The aim is to find the biaxial strain in the (0001) plane at which the density of Zn2SiSnO6 (R3) reaches 5.819 g/cm³, within 0.010 g/cm³. Calculations with MACE-MPA-0+D3(BJ) in MACE are used to answer this. Only the settings 0, +1, +2 and +3 % were available for the runs.

Starting from 0 %, the first result is 5.982 g/cm³. At this point the result is too high. It is known that stretching a crystal usually lowers its density. This points the search toward +1 %, where the value is 5.905 g/cm³. According to a straight line through the previous two runs, the target lies at about +2.1 %. At +2 %, the setting closest to this, the calculation gives 5.826 g/cm³. The value is close enough to the target, and the search ends after three runs.

All runs are collected in the following table in the order in which they were carried out.

\begin{tabular}{lr}
\hline
strain (\%) & density (g/cm³) \\
\hline
0 & 5.982 \\
1 & 5.905 \\
2 & 5.826 \\
\hline
\end{tabular}